Biaxial strain in the (0001) plane as a control parameter for the Fermi velocity of SrPtSb (P-6m2)

For SrPtSb (P-6m2), the biaxial strain in the (0001) plane is sought at which the Fermi velocity comes to 6.19 ×10⁵ m/s, with a tolerance of 0.01 ×10⁵ m/s. Each run is a PBEsol calculation in VASP 6.6.1. Calculations are available only at -0.75, 0, +0.75 and +1.5 %.

A first calculation at 0 % yields 6.24 ×10⁵ m/s. The result lies above the target. To find out which way to move, a second run is made at +1.5 %, giving 6.07 ×10⁵ m/s.

A linear estimate from the last two runs places the target near +0.44 %. The closest setting that can be used is +0.75 %, and it yields 6.19 ×10⁵ m/s. This meets the target 6.19 ×10⁵ m/s within the tolerance, and no further run is needed.